Matching a target refractive index among crystals that contain strontium

Which of 12 crystals that contain strontium has a refractive index of 2.33, within 0.02? The refractive index is calculated with r2SCAN+D3(BJ)-ATM in the unnamed plane-wave code, one candidate at a time.

For every candidate, earlier calculations provide the band gap, listed below.

| candidate | structure | band gap (eV) |
|---|---|---|
| BaSrTi2O6 | R3m | 2.6 |
| Sr4TiSnO8 | C2/m | 3.7 |
| SrCl2 | fluorite | 6.0 |
| SrZrO3 | I4/mcm | 4.3 |
| SrCa2As2 | P-3m1 | 1.9 |
| BaSrZr2O6 | I-42m | 4.1 |
| SrTiO3 | P4mm | 2.3 |
| SrO | rock salt | 3.8 |
| Sr2NbAlO6 | Fm-3m | 3.5 |
| Sr2NbInO6 | Fm-3m | 4.2 |
| BaSrTe2 | R-3m | 2.0 |
| SrTiO3 | R-3 | 4.1 |

The choice is guided by a trend seen earlier for crystals that contain strontium: those with a larger band gap tend to have a lower refractive index. The search opens with SrZrO3, and the result is 2.06. The result is below the target. Moving to a smaller band gap, we try BaSrTi2O6 (2.6 eV), which gives 2.33. So BaSrTi2O6 is the match, at 2.33, found after two runs.